Matching a target work function within films that contain tin

The study searches 13 films that contain tin for one with a work function of 4.101 eV, within 0.030 eV. We compute the work function for one candidate after another, using PBEsol in SIESTA 5.4.2.

Each candidate already has a calculated mean nearest-neighbour distance, shown in the table.

```
candidate          crystal structure                               film  mean nearest-neighbour distance (Å)
CoPdSn2(10-10)                 P-3m1                             13.6 Å                               2.5737
GeSn(10-10)                NiAs type                             10.0 Å                               2.8229
Al2Ni3Sn(11-20)                    –             8 Å, Sn at the surface                               2.4449
AuSn4(001)                         –            10 Å, Sn at the surface                               2.8032
PtSn4(110)                      Ccce                              8.4 Å                               2.7103
Li2ZnAu2Sn(10-10)                  –             8 Å, Zn at the surface                               2.7353
Ni4Au2SnBi(110)                    –             9 Å, Bi at the surface                               2.5858
In2Sn(010)                      C2/m                              6.7 Å                               3.1424
Cu2AuSn(001)                    Cmcm                              8.8 Å                               2.6947
LiMgSn(110)             half-Heusler                              9.0 Å                               2.7774
Ag3Sn(100)                      Pmmn                              7.2 Å                               2.9282
Ni4Au2SnSb(110)                    –             9 Å, Sb at the surface                               2.5890
Ge3Sn3Cl2(10-10)                   –  11 Å, H-capped, Cl at the surface                               2.4336
```

The search draws on earlier results for films that contain tin, in which the work function is mostly smaller where the mean nearest-neighbour distance is larger. The first candidate is LiMgSn(110), and its work function comes out as 3.535 eV. Too low. The next candidate, CoPdSn2(10-10), has a smaller mean nearest-neighbour distance (2.5737 Å) and yields 4.099 eV. This crystal is the one the search looks for, so it ends here.